For Mn3FeP4 (Pm), runs with PBE in the unnamed plane-wave code were used to locate the biaxial strain in the (010) plane that gives a volume per atom of 11.869 Å³ ± 0.001 Å³. Results exist for the settings -0.75, 0, +0.75 and +1.5 % only. Intermediate settings were not computed.

A first calculation at 0 % gives 11.792 Å³. As stretching a crystal usually gives it more volume, and the value obtained so far was too low, the search continued with +0.75 %. The result was 11.869 Å³. The search therefore ends, having required two runs in total.